### Targeting a given volume per atom within crystals of space group P-3m1 that contain antimony

Among 8 crystals of space group P-3m1 that contain antimony, a crystal with a volume per atom of 31.1 Å³, within 0.7 Å³, was sought. The volume per atom was calculated for one candidate at a time with LDA in Quantum ESPRESSO 7.5.

Each candidate is listed below with its mean atomic mass, which was available before the search.

```
candidate	mean atomic mass (u)
BaCd2Sb2	121
K3TaSb2O9	46
SrMg2Sb2	76
Na3TaSb2O9	42
BaMg2Sb2	86
CaMg2Sb2	66
Mg3Sb2	63
TaAg3Sb2O9	59
```

Among crystals of space group P-3m1 that contain antimony, a higher mean atomic mass has mostly gone with a larger volume per atom in earlier results, and the selection was made accordingly.

The first candidate is CaMg2Sb2, with a volume per atom of 26.7 Å³. To raise the result, a candidate with a higher mean atomic mass was selected: SrMg2Sb2, with 76 u. It gives 28.5 Å³. Linear estimate: a mean atomic mass of about 90 u. Nearest remaining candidate: BaMg2Sb2, with 86 u. Result: 30.6 Å³. This crystal meets the criterion, and the search stops here.